Among 11 crystals that contain niobium, a crystal with a mean nearest-neighbour distance of 1.936 Å (tolerance 0.030 Å) is sought. Each candidate is calculated separately with PBEsol in VASP. Each candidate is listed with its mean atomic mass, which does not need to be calculated.

| candidate | structure | mean atomic mass (u) |
|---|---|---|
| Hf2NbGeO8 | C2/m | 54.21 |
| NbGaO4 | P2/c | 37.77 |
| NbRhPb | half-Heusler | 134.34 |
| NbV2W | Heusler | 94.66 |
| BaNbAl2O6 | R32 | 38.02 |
| ZrNb2N3 | I4/mmm | 53.18 |
| NbSbO5 | Cmc2_1 | 42.09 |
| Ta2NbW3 | Cmm2 | 167.72 |
| HfNbN2 | C2 | 74.85 |
| TaNb2C3 | Cm | 67.13 |
| Ti2NbMoS8 | C2/m | 45.09 |

Earlier results for crystals that contain niobium show that those with a higher mean atomic mass mostly have a larger mean nearest-neighbour distance. This guides the choice of candidates.

For TaNb2C3, the first crystal calculated, the mean nearest-neighbour distance comes out as 2.250 Å. The value is too high. NbGaO4, with its lower mean atomic mass of 37.77 u, is calculated next and yields 1.920 Å. The result agrees with the target of 1.936 Å within the tolerance. This crystal is therefore the one sought, found after two runs.